We screen 10 point defects in crystals that contain sulfur for a change in volume per atom of −0.99 %, within 0.09 %, calculating one candidate after another with MACE-MPA-0 in MACE 0.3.16.

The distance to the site's neighbours of each candidate is known from earlier calculations:

| candidate | crystal structure | defect | mean distance to neighbours (Å) |
|---|---|---|---|
| CdHgTeS | Pmm2 | Sb-doped, cell of 32 atoms | 2.8625 |
| MgZnCd2S4 | P3m1 | Cu-doped, cell of 32 atoms | 2.3934 |
| Be3CdSe3S | R3m | I-doped, cell of 32 atoms | 2.6544 |
| NbS | WC type | 5.56% Ta | 2.5084 |
| MgHgS2 | P-4m2 | Au-doped, cell of 32 atoms | 2.5283 |
| SrLi4S2Br2 | P4/mmm | Hg-doped, cell of 36 atoms | 2.8757 |
| GeSnTeS | R3m | Sb-doped, cell of 28 atoms | 2.6064 |
| CaS | zinc blende | Se-doped, cell of 32 atoms | 2.8522 |
| Sc2S3 | Fddd | Y-doped, cell of 40 atoms | 2.6953 |
| NiS2 | Pa-3 | Co-doped, cell of 24 atoms | 2.3052 |

The choice is guided by earlier results for point defects in crystals that contain sulfur: where the distance to the site's neighbours is larger, the change in volume per atom is mostly larger as well.

1. We start with Hg-doped SrLi4S2Br2, which gives 0.86 %.
2. To lower the result, Sb-doped GeSnTeS is chosen for its smaller distance to the site's neighbours of 2.6064 Å. It gives 0.04 %.
3. Too high, so we move to a smaller distance to the site's neighbours: Cu-doped MgZnCd2S4, with 2.3934 Å, gives −0.14 %.
4. Since the value exceeds the target, Co-doped NiS2 follows, with a smaller distance to the site's neighbours (2.3052 Å) and a result of −1.33 %.

Of the values computed in four runs, the one for Co-doped NiS2 (−1.33 %) came closest. By those results and the search rule, the wanted crystal should have a distance to the site's neighbours between 2.3052 Å and 2.3934 Å. No untried candidate falls there, so the search ends without a result.